Adjusting pressure to reach a target lattice parameter b in TaV2BiO10 (Pm)

We want the pressure at which TaV2BiO10 (Pm) has a lattice parameter b of 3.85 Å, with a tolerance of 0.01 Å. Each run is a PET-OMat-S calculation in UPET 0.3.1. Runs can be done at 0, 2, 4 and 6 GPa, and at no other setting.

The first run, at 2 GPa, gives 3.83 Å. At this point the result is too low. It is known that pressure usually shortens the lattice parameters. Applying this, the next setting is 0 GPa, and the run gives 3.85 Å. The run at 0 GPa gives 3.85 Å and meets the target. In total, two runs were made.